Tuning the density of Zr4Ti3N7 (C2/m) by biaxial strain in the (001) plane

To find the biaxial strain in the (001) plane that brings the density of Zr4Ti3N7 (C2/m) to 6.708 g/cm³ (within 0.020 g/cm³), a series of PBEsol calculations was run in VASP. Only the following settings can be checked: -2, -1, 0, +1 and +2 %.

A first calculation at 0 % returns 6.673 g/cm³.

The value so far is too low. Since stretching a crystal usually lowers its density, the next run moves to -2 %, which gives 6.846 g/cm³.

Next, -1 %, between -2 % and 0 %, where the target must lie. It returns 6.760 g/cm³.

Since the results for -1 % and 0 % enclose the target of 6.708 g/cm³ and both lie outside the tolerance, no available setting works. Of the two, 0 % is closer, giving 6.673 g/cm³. A straight line between them meets the target near -0.4 %.